**Pressure as a means of setting the mean nearest-neighbour distance of Cu3AgO2 (R-3m)**

The aim here is to find the pressure for which Cu3AgO2 (R-3m) has a mean nearest-neighbour distance of 1.8679 Å, within 0.0020 Å, using vdW-DF-cx calculations in SIESTA. Runs are limited to 0, 4, 8 and 16 GPa, and no intermediate settings are available.

Starting at 0 GPa, we obtain 1.8924 Å. Physically, pressure usually brings the atoms closer together. As the value so far is too high, the next run was made with 4 GPa, which yields 1.8787 Å. A straight line through the last two runs reaches the target at about 7.2 GPa. The nearest available setting is 8 GPa, which gives 1.8681 Å. With this, the target of 1.8679 Å is met within the tolerance, and the search stops here.

The table below gives the complete set of runs described here, in chronological order.

| pressure (GPa) | mean nearest-neighbour distance (Å) |
|---|---|
| 0 | 1.8924 |
| 4 | 1.8787 |
| 8 | 1.8681 |